## Hf3VS8 (P-3m1): finding the biaxial strain in the (0001) plane that gives a chosen density

This section determines the biaxial strain in the (0001) plane at which Hf3VS8 (P-3m1) attains a density of 5.26 g/cm³, with a tolerance of 0.01 g/cm³. All runs use rVV10 in the unnamed plane-wave code. Calculations can be run only at the settings -2, -1, 0, +1 and +2 %.

Starting at 0 %, we obtain 5.40 g/cm³. The current value is too high. Since stretching a crystal usually lowers its density, the setting should move accordingly. The next run uses +2 %. Its value is 5.26 g/cm³. The result falls within the tolerance around the target. The search is complete after two runs.